This section describes a search for the strain along [100] under uniaxial stress that brings the volume per atom of Ti3WSi4 (Pm) to 14.30 Å³, within a tolerance of 0.01 Å³. All runs used PBEsol in VASP 6.6.1. Runs could be performed only at -1, -0.5, 0, +0.5 and +1 %.

Starting at 0 %, we obtain 14.26 Å³. At this point the value is too low. It is known that stretching a crystal usually gives it more volume. Following this, we chose +1 %, which gives 14.33 Å³. A straight line through the last two runs reaches the target at about +0.57 %. The nearest available setting is +0.5 %, which gives 14.30 Å³. With this, the target of 14.30 Å³ is met within the tolerance, and the search is finished after three runs.

For reference, every run discussed so far is collected in the following table in the order it was made.

```
strain (%)	volume per atom (Å³)
0	14.26
1	14.33
0.5	14.30
```